## The band gap of SiO2 (P3_221) as a function of biaxial strain in the (0001) plane

The aim is to determine at which biaxial strain in the (0001) plane the band gap of SiO2 (P3_221) reaches 5.73 eV, within 0.01 eV. This is addressed with calculations at the LDA level in VASP 6.6.1. Calculations are available only at -1, -0.5, 0, +0.5 and +1 %.

Starting at +1 %, the calculation gives 5.70 eV. A value that is too low at the very edge of the range leaves only one direction open. Accordingly, 0 % is tried next, with a result of 5.76 eV.

A linear estimate from the last two runs places the target at about +0.50 %. The run is made at +0.5 %, the nearest available setting, and gives 5.73 eV. With this result inside the tolerance, the search is complete after three runs.